Calculations with PBEsol, performed in Quantum ESPRESSO, are used to determine the biaxial strain in the (0001) plane at which AlGa3In2Sb6 (P3m1) attains a mean nearest-neighbour distance of 2.677 Å, to within 0.001 Å. The set of settings at which calculations were possible is limited to -0.5, 0, +0.5 and +1 %.

The first calculation, at 0 %, gives 2.683 Å.

Given that the present result is too high, and given that stretching a crystal usually moves its atoms apart, the appropriate next setting is -0.5 %. It gives 2.677 Å. With this result inside the tolerance, the search is complete after two runs.